**Searching crystals that contain boron for a chosen formation energy**

The task is to find which of 8 crystals that contain boron has a formation energy of -0.520 eV/atom, to within 0.080 eV/atom. Calculations with LDA in SIESTA give the formation energy of one candidate at a time.

For each candidate, earlier calculations already provide the mean nearest-neighbour distance. The following table summarises these values.

| candidate | structure | mean nearest-neighbour distance (Å) |
|---|---|---|
| FeNiB2 | Pmc2_1 | 1.943 |
| V2B | CdI2 type | 2.075 |
| InBAsN | Pmm2 | 1.887 |
| B3PN2 | C2/m | 1.510 |
| BN | wurtzite | 1.554 |
| BS | NiAs type | 2.188 |
| GaIn4B3Sb8 | P3m1 | 2.461 |
| Al5BN6 | R32 | 1.725 |

Earlier results indicate that, within crystals that contain boron, the formation energy is mostly higher where the mean nearest-neighbour distance is larger. This trend guides the selection.

The search starts with BN, whose formation energy comes out at -1.832 eV/atom.

Too low, so we pick a crystal with a larger mean nearest-neighbour distance. The choice is V2B, at 2.075 Å, which gives -0.170 eV/atom.

A linear estimate calls for a mean nearest-neighbour distance of about 1.965 Å. The nearest candidate still untried is FeNiB2, at 1.943 Å, and its result is -0.468 eV/atom.

With this result, the search has found the crystal it looks for.